The aim is to find the share of Si replaced by Ge at which PtSi (Pnma) has a lattice parameter c of 6.0755 Å (tolerance 0.0020 Å). Calculations were run with MACE-MPA-0 in MACE 0.3.16. The available settings are limited to 0, 6.25, 12.5 and 25 %.

A first calculation at 25 % returns 6.1226 Å. The first run used a setting at one end of the available range, and its value was too high. Only settings on one side therefore remain, and the next is 6.25 %, which gives 6.0876 Å. That moved towards the target without reaching it. Going further, to 0 %, yields 6.0761 Å. The result falls within the tolerance, which completes the search.